## Setting the pressure for a given lattice parameter b of Na3InSe2 (Pmmm)

The lattice parameter b of Na3InSe2 (Pmmm) is to be brought to 5.389 Å, within 0.005 Å, by choice of the pressure. Runs at several settings are calculated with PET-OMAD-S in UPET. Runs may be carried out at 0, 0.5, 1 and 2 GPa, and at no other settings.

At 0 GPa, a value of 5.418 Å is found in the first run. Because pressure usually shortens the lattice parameters, a value that is too high indicates on which side the next setting should lie. The setting 0.5 GPa was taken and yielded 5.392 Å. Since the tolerance is satisfied, the search stops at this point, after two runs.